Our question is this: which pressure brings the volume per atom of KLiTe2 (P6_3/mmc) to 27.3 Å³, to within 0.3 Å³? To find out, we run calculations with PBEsol in VASP. We can only run the calculations at the following settings: 0, 1.5, 3 and 6 GPa. Values in between are not available.

Our first run is at 0 GPa. It gives 34.0 Å³.
The current result is too high. We can use what we know, namely that pressure lowers the volume per atom, to pick 1.5 GPa as the next setting. It gives 31.6 Å³.
The linear estimate from the last two runs is about 4.2 GPa. The closest setting we can use is 3 GPa, which gives 29.9 Å³.
With a straight line through the two latest results, we expect the target near 5.3 GPa. The nearest setting we have is 6 GPa, and there we get 27.3 Å³.
Good, that lies within the tolerance of the target value. The search ends here.

The table below lists every run described above, in the order in which it was made.

```
pressure (GPa)  volume per atom (Å³)
0                               34.0
1.5                             31.6
3                               29.9
6                               27.3
```